I tried to determine the biaxial strain in the (001) plane at which Fe3NiB2 (Cmcm) reaches a density of 7.68 g/cm³, allowing a deviation of 0.01 g/cm³. All runs were done with PET-OMat-S in UPET 0.3.1. I could only run the calculations at -2, -1, 0, +1 and +2 %.

For a starting point I chose 0 %. This gave 7.66 g/cm³.
Because stretching a crystal usually lowers its density, and my value was too low, I tried −1 % next and obtained 7.73 g/cm³.
So the search ended here. The settings −1 % and 0 % are next to each other, and their results bracket 7.68 g/cm³ without either being close enough. I report 0 % as the closest, with 7.66 g/cm³. Drawing a straight line between the two results, I estimate that the target would be reached at about −0.3 %.